**Using the biaxial strain in the (110) plane to reach a given phonon-limited hole mobility at 300 K normal to the strained plane for SrTe (rock salt)**

At what biaxial strain in the (110) plane does the phonon-limited hole mobility at 300 K normal to the strained plane of SrTe (rock salt) reach 77 cm²/(V s), to within 1 cm²/(V s)? We answer this with calculations using PBEsol in Quantum ESPRESSO. Mobilities combine HSE06 bands (VASP) with GGA electron–phonon couplings (Quantum ESPRESSO). Calculations are possible at -1.2, 0, +1.2 and +2.4 %, but not at any setting in between.

The first run, at −1.2 %, gives 52 cm²/(V s).

At the extreme setting the value is too low. With no setting further out to try, the search has to continue on the opposite side, and 0 % is the next candidate. Its result is 53 cm²/(V s).

That moved the value the right way, though not far enough. Going further, to +1.2 %, gives 67 cm²/(V s).

A linear estimate from the last two runs puts the target at about +2.1 %. The nearest setting we can use is +2.4 %, giving 77 cm²/(V s).

As this falls within the tolerance, we stop the search, having made four runs in total.

The runs discussed so far are summarised below, in the order in which they were performed.

| strain (%) | phonon-limited hole mobility at 300 K normal to the strained plane (cm²/(V s)) |
|---|---|
| −1.2 | 52 |
| 0 | 53 |
| 1.2 | 67 |
| 2.4 | 77 |